## Finding the biaxial strain in the (001) plane at which ZrHf3O8 (C2/m) reaches a set density

The density of ZrHf3O8 (C2/m) should reach 8.59 g/cm³ within 0.01 g/cm³. The biaxial strain in the (001) plane is varied to find the point. Method: LDA, program: Quantum ESPRESSO 7.5. The available settings are -3, -2, -1 and 0 %. No others can be run.

The search starts at 0 %, which gives 8.53 g/cm³. The value so far is too low. It is known that stretching a crystal usually lowers its density. So the next setting is −2 %. It gives 8.66 g/cm³. A straight line through the last two runs reaches the target at about −0.9 %. The nearest available setting is −1 %. It gives 8.59 g/cm³. The target was 8.59 g/cm³. This result is within the tolerance. No further runs are needed.